I searched for the biaxial strain in the (001) plane that gave ZrTiO4 (Cmmm) a volume per atom of 11.578 Å³ within 0.010 Å³, calculating each setting with PET-OMAD-S in UPET. Runs were possible at -0.5, 0, +0.5 and +1 % and at no other settings.

At −0.5 %, the first result was 11.422 Å³.

Since stretching a crystal usually gives it more volume and the current value was too low, the next run went to +0.5 %. That run gave 11.575 Å³. With that run inside the tolerance, the search was complete after two runs.